### Choosing among crystals of space group I-4m2 by minimum optical phonon frequency

The task is to find, among 10 crystals of space group I-4m2, one with a minimum optical phonon frequency of 17.87 cm⁻¹ within 3.00 cm⁻¹. Candidates are calculated one after another using PBEsol in Quantum ESPRESSO 7.5. Earlier calculations have already provided the mean nearest-neighbour distance for all the candidates, which are listed here.

| candidate | mean nearest-neighbour distance (Å) |
|---|---|
| Al2InAs2P | 2.46 |
| HfNiRuSi2 | 2.42 |
| Zn3Hg2Te5 | 2.69 |
| Al2GaAsP2 | 2.38 |
| Al3AsP2 | 2.39 |
| Al2Ga2InP5 | 2.38 |
| Al2BAs3 | 2.30 |
| GaIn2Sb3 | 2.74 |
| GaB2PN2 | 1.77 |
| AlIn2P3 | 2.46 |

Previous work on crystals of space group I-4m2 shows that a larger mean nearest-neighbour distance mostly comes with a lower minimum optical phonon frequency, which gives us a sensible order in which to try the candidates.

1. Our first candidate, Al2InAs2P, gives 62.42 cm⁻¹.
2. The result is above the target, so we move to a crystal with a larger mean nearest-neighbour distance. We choose Zn3Hg2Te5 (2.69 Å), which gives 16.93 cm⁻¹.

That matches the target of 17.87 cm⁻¹ within the tolerance, and the search is complete after two runs.